Using MACE 0.3.16 and MACE-MPA-0, the Debye temperature is calculated for candidates from a set of 8 crystals with the Heusler structure, one at a time, until a value within 10 K of 546 K is found. Values of volume per atom for all candidates are available from earlier calculations and are given in the table.

| candidate | volume per atom (Å³) |
|---|---|
| TiCo2Sn | 13.884 |
| TiRu2Sn | 15.266 |
| Al2CoNi | 11.808 |
| ZrCu2Ag | 16.081 |
| Li2LaSn | 21.461 |
| CsNa2Bi | 35.420 |
| NbAlFe2 | 13.003 |
| CoRu2Sn | 14.614 |

Earlier results for crystals with the Heusler structure show that those with a larger volume per atom mostly have a lower Debye temperature. This guides the choice of candidates.

Candidate 1: CsNa2Bi. Calculated Debye temperature: 151 K. To raise the result, TiCo2Sn is chosen, whose volume per atom is smaller (13.884 Å³). Its value is 342 K. Below target. Selecting a smaller volume per atom: Al2CoNi, volume per atom 11.808 Å³, result 541 K. This crystal meets the criterion, which concludes the search.